Using PBEsol in VASP, we calculate the formation energy of candidates from a set of 13 crystals of space group P1, one at a time, until one lies within 0.080 eV/atom of -0.638 eV/atom.

Earlier calculations give the volume per atom for each of the candidates, as listed below.

```
candidate      volume per atom (Å³)
CdCu2SnSe2S2                  22.35
Al3Ga3PN5                     12.20
ZrSiGeSnO8                    20.32
Al3Ga2InN6                    11.52
Al5In3O12                      9.55
K3NaH4S4                      27.97
Y2Sc4AlGaN8                   11.55
Mg3CdSi2Ge2N8                 11.53
MgZnCd2Te3Se                  30.66
AlGa3In4As4P4                 23.96
Cu4SiGeS6                     17.52
MgZnCd2Te2Se2                 29.06
Zn4Sn4SbP7                    23.27
```

The choice is guided by what earlier results show for crystals of space group P1: where the volume per atom is larger, the formation energy is mostly higher as well. For Al3Ga3PN5, the first crystal we try, the result is -0.823 eV/atom. That is too low, so we move to a crystal with a larger volume per atom: ZrSiGeSnO8, at 20.32 Å³. It gives -2.279 eV/atom. The result for ZrSiGeSnO8 breaks the rule of thumb, a reminder that the volume per atom is not the only factor. The search continues. We are below the target. The next crystal, MgZnCd2Te3Se, has a larger volume per atom (30.66 Å³) and gives -0.545 eV/atom. From a straight line through the last two results, the target should sit at a volume per atom of about 30.11 Å³. MgZnCd2Te2Se2, with 29.06 Å³, is the nearest remaining candidate and gives -0.608 eV/atom. This crystal meets the target of -0.638 eV/atom within the tolerance, so we stop after four runs.